The question here is at which pressure the elastic constant C11 of TaC (rock salt) reaches 730.9 GPa, within 3.0 GPa. We answer it with PET-OMAD-S calculations in UPET. The settings available for a run are 0, 2.5, 5 and 7.5 GPa, and nothing in between.

To begin, we calculate at 5 GPa. The result is 709.1 GPa. We are below the target, but one run does not give us a slope. At 0 GPa, the next run gives 663.2 GPa. From the last two runs, a linear estimate lands at about 7.4 GPa. The closest setting we have is 7.5 GPa. There the value is 730.8 GPa. That is close enough to 730.9 GPa, and the search ends after three runs.